Finding the pressure that gives TiN (rock salt) a desired shortest interatomic distance

To find out which pressure gives TiN (rock salt) a shortest interatomic distance of 2.104 Å, within 0.001 Å, we carry out a series of PBEsol calculations in the unnamed code. Calculations are available only at the following settings: -2, -1, 0, 0.3, 0.7, 1.5, 3, 5, 7.5 and 10 GPa.

Starting at 0 GPa, the result is 2.102 Å. With the result too low, we can rely on a simple physical fact: pressure usually brings the atoms closer together. The setting that this suggests next is -2 GPa, and it gives 2.107 Å. The last two runs, joined by a straight line, suggest about -0.80 GPa. We therefore try -1 GPa, the nearest available setting, which gives 2.104 Å. This is close enough to 2.104 Å to end the search, which took three runs in total.

For reference, all of the runs discussed so far are collected in the following table in the order in which they were made.

| pressure (GPa) | shortest distance (Å) |
|---|---|
| 0 | 2.102 |
| -2 | 2.107 |
| -1 | 2.104 |